**Finding the pressure that gives MoTeO6 (Pmm2) the right lattice parameter b**

The aim here is to find the pressure at which the lattice parameter b of MoTeO6 (Pmm2) reaches 7.57 Å, within 0.01 Å. Calculations with PET-OMat-S in UPET provide the answer. Because runs can only be performed at 0, 3, 6 and 12 GPa, the question comes down to choosing among these settings.

Starting at 0 GPa, the calculation returns 7.61 Å. It is known that pressure usually shortens the lattice parameters. Since the value found so far is too high, the search shifts accordingly to 6 GPa, where the result is 7.53 Å. Fitting a straight line to the last two points puts the target near 3.0 GPa. At 3 GPa, the nearest setting available, the result is 7.57 Å. This result is close enough to the target of 7.57 Å, and the search stops.